Calculations with PET-OMat-S, performed in UPET 0.3.1, are used to find the biaxial strain in the (001) plane that brings the mean nearest-neighbour distance of Sr2ZrVO6 (P4/mmm) to 2.191 Å within 0.002 Å. The settings accessible to the calculations are restricted to 0, +1.5, +3 and +4.5 %.

Starting at 0 %, the calculation yields 2.152 Å.

The last value was found to be too low. This points to the side of +1.5 %, because stretching a crystal usually moves its atoms apart, and a value of 2.169 Å was obtained with that setting.

The straight line through the two latest values crosses the target at roughly +3.4 %. Accordingly, +3 % is chosen as the nearest available setting, and 2.181 Å is obtained.

A linear estimate from the last two runs places the target at about +4.2 %. The calculation is therefore performed at +4.5 %, the closest available setting, and yields 2.190 Å.

This result meets the target within the tolerance. The search was accordingly concluded, four runs having been made in all.

All runs described above are listed in the following table in the order in which they were performed.

```
strain (%),mean nearest-neighbour distance (Å)
0,2.152
1.5,2.169
3,2.181
4.5,2.190
```